### MnCo (CsCl type): the thickness of a film with (110) faces that gives the wanted maximum atomic spin moment

For MnCo (CsCl type), the thickness of a film with (110) faces giving a maximum atomic spin moment of 3.189 μB (within 0.008 μB) is determined by a series of PBEsol runs in VASP 6.6.1. No settings other than 4, 6, 7.9 and 9.9 Å were considered in the runs.

A first run at 9.9 Å gives 3.211 μB. The first run was made at the extreme setting and gave a value that is too high, so only settings on one side remain. The next run, at 7.9 Å, gives 3.205 μB. The direction was correct, though the target was not yet reached. At 6 Å, further along, 3.185 μB is obtained. This is within the tolerance, and the search is ended.